Identification of a crystal with a given electron affinity from among films with (001) faces

Among 12 films with (001) faces, one is sought whose electron affinity equals 3.893 eV within 0.100 eV. The candidates are calculated one after the other with PBE in GPAW. For each candidate, the band gap has already been calculated. The values are as follows.

```
candidate     crystal structure                     film  band gap (eV)
PbTe(001)             rock salt                   19.7 Å            1.0
SnS2(001)                 Fd-3m                    7.9 Å            1.0
Si(001)                 diamond         12.3 Å, H-capped            1.1
TlBr(001)             rock salt                   16.9 Å            2.4
AlN(001)              rock salt                    6.1 Å            3.1
Sn(001)                 diamond          5.0 Å, H-capped            1.6
GeO2(001)              P4_2/mnm                    8.7 Å            0.4
SrTe(001)                     –  13 Å, Sr at the surface            1.9
TaNO(001)                P2_1/c                    5.2 Å            1.8
Na3AsS4(001)            P-42_1c                    7.2 Å            2.2
LaInO3(001)                Pnma                   11.5 Å            2.1
PbSe(001)             rock salt                   12.4 Å            1.0
```

Among films with (001) faces, the electron affinity has in earlier results mostly fallen as the band gap rises, and the search is guided accordingly.

The search begins with SrTe(001). Its electron affinity is calculated to be 2.642 eV. To raise the result, the search moves to a smaller band gap: Si(001), with 1.1 eV, gives 3.869 eV. This crystal therefore satisfies the condition, and the search ends after two runs.